Target: a lattice parameter c of 8.05 Å for MgSnBi2O6 (Cm), within 0.01 Å, to be reached by adjusting the pressure. Runs use PBE in the unnamed code. The settings open to us are limited to 0, 2.5, 5 and 7.5 GPa.

The first run, at 0 GPa, gives 8.26 Å. Pressure usually shortens the lattice parameters. With the current value too high, that points to 2.5 GPa, which gives 8.17 Å. By a straight line through the last two points, the target lies at about 5.8 GPa. The run at 5 GPa, the closest setting available, gives 8.10 Å. Following a straight line through the last two runs, about 6.8 GPa should hit the target. At 7.5 GPa, the nearest setting available, the result is 8.04 Å. Close enough to 8.05 Å, and the search stops here.

All runs above, in order of execution:

```
pressure (GPa)  c (Å)
0                8.26
2.5              8.17
5                8.10
7.5              8.04
```